The aim was a density of 5.692 g/cm³ for SnP (rock salt), with a tolerance of 0.040 g/cm³, reached by varying the share of P replaced by As. All runs were done in SevenNet at the SevenNet-0 level. Runs were available for 0, 25, 50, 75 and 100 %, and only for these.

The first run, at 25 %, gave 5.959 g/cm³. The first value exceeded the target, and a second run at 50 % was needed to find the direction. It gave 6.167 g/cm³.

Going the other way, the next run at 0 % gave 5.689 g/cm³. Since this met the target within the tolerance, the search was complete after three runs. An interpolation between the runs placed exactly 5.692 g/cm³ near 0.3 %.